### BaTiO3 (P4mm): strain along [110] under uniaxial stress required for a given mean nearest-neighbour distance

Task: find the strain along [110] under uniaxial stress that brings the mean nearest-neighbour distance of BaTiO3 (P4mm) to 2.091 Å (tolerance 0.002 Å). Method: SevenNet-l3i5, program: SevenNet 0.13.0. Runs can be carried out at -2.4, -1.2, 0, +1.2 and +2.4 % and at no other setting.

At 0 %, the first run yields 2.099 Å. The last result is too high, and stretching a crystal usually moves its atoms apart. Accordingly, -2.4 % is tried next. It yields 2.079 Å. Fitting a straight line to the last two runs gives roughly -1.0 %. The closest setting is -1.2 %, where the value is 2.091 Å. The deviation from the target 2.091 Å is within the tolerance. The search ends here.